Searching crystals that contain tin for a given basal-plane Drude plasma energy

The aim is to find, among 11 crystals that contain tin, one with a basal-plane Drude plasma energy of 7.28 eV, within 0.20 eV. Candidates are calculated one by one with r2SCAN in the unnamed code.

Earlier calculations give the Fermi velocity of each candidate:

```
candidate         mean Fermi velocity (×10⁵ m/s)
NiAuPdSn (P3m1)                              5.1
PdPtSn2 (P-3m1)                              9.2
Ag2AuSn (P-6m2)                             12.1
SnSb (I4mm)                                 13.2
Ag2AuSn (P3m1)                              11.1
NiAgSn2 (P-3m1)                              8.2
SnAs (I4mm)                                 14.0
AuPdSnSb (P3m1)                              9.0
Sn2O (CdI2 type)                            10.2
NiCuSn (P3m1)                                6.1
V2Sn (I4/mmm)                                3.4
```

The choice is guided by earlier results for crystals that contain tin: where the Fermi velocity is higher, the basal-plane Drude plasma energy is mostly higher as well.

SnSb comes first. Its basal-plane Drude plasma energy is 8.21 eV. Since the value is too high, Ag2AuSn (P3m1) is tried next for its lower Fermi velocity of 11.1 ×10⁵ m/s. It gives 8.67 eV. The result for Ag2AuSn (P3m1) moved away from the target, against the rule of thumb. So the Fermi velocity is not all that counts. The search continues. Since the value is too high, NiAgSn2 is tried next for its lower Fermi velocity of 8.2 ×10⁵ m/s. It gives 7.14 eV. A match. Search finished after three runs.